## Finding the share of Sb replaced by As at which TiCoSb (half-Heusler) reaches a target volume per atom

Calculations with PBE in VASP 6.6.1 are used to find the share of Sb replaced by As at which the volume per atom of TiCoSb (half-Heusler) equals 16.5 Å³ within 0.1 Å³. Runs are restricted to 0, 25, 50, 75 and 100 %, and the search is confined to these settings.

First, 100 %: the run gives 14.7 Å³. The opening run, at the extreme setting, gave a value below the target. That leaves settings on a single side, and 50 % came next, with a result of 15.9 Å³. The last two runs, joined by a straight line, point to about 25 %. At 25 %, the nearest available setting, the result is 16.5 Å³. That result is within the tolerance, and the search stops after three runs.